Fe3CoNi2 (C2/m): reaching a target volume per atom by varying the strain along [001] under uniaxial stress

For Fe3CoNi2 (C2/m), the task is to find the strain along [001] under uniaxial stress at which the volume per atom comes to 11.385 Å³, give or take 0.006 Å³. The runs were done with PBE in VASP 6.6.1. Keep in mind that we can only run the calculations at -1, 0, +1 and +2 %, so the answer has to be one of those settings.

At 0 %, the starting point, the result is 11.309 Å³. The current result is too low, and stretching a crystal usually gives it more volume. Putting those two together, the next setting to try was +2 %. It gave 11.381 Å³. Since this is within the tolerance, the search is finished, with two runs in total.